The question addressed here is which of 10 crystals of space group Fm-3m reaches a volume per atom of 13.69 Å³, allowing a deviation of 1.00 Å³. Candidates were calculated singly with SevenNet-l3i5 in SevenNet 0.13.0. The following table gives the previously known mean atomic mass for every candidate.

| candidate | mean atomic mass (u) |
|---|---|
| MnFePd6 | 94 |
| Cs2TlBiI6 | 144 |
| Sr2TiPbO6 | 53 |
| Cs2AgSbBr6 | 97 |
| Sr2NiReO6 | 52 |
| Cs2TlBiF6 | 79 |
| Cs2TlBiBr6 | 116 |
| TaFeGe2O6 | 48 |
| ScPb2SbO6 | 68 |
| Cs2TlBiCl6 | 89 |

In earlier results for crystals of space group Fm-3m, crystals with a higher mean atomic mass have mostly shown a larger volume per atom. This observation is used to choose among the candidates.

For MnFePd6, the first candidate, the calculated volume per atom is 14.84 Å³.

The next candidate is Cs2TlBiF6, selected for its lower mean atomic mass of 79 u, since the previous value was too high. Its result is 24.68 Å³.

Contrary to the rule of thumb, the result for Cs2TlBiF6 moved away from the target, so the mean atomic mass is evidently not the only factor. The search continues. To lower the result, a candidate with a lower mean atomic mass is needed. Sr2TiPbO6, at 53 u, gives 13.94 Å³.

This is the crystal that was looked for, and the search concludes after three runs.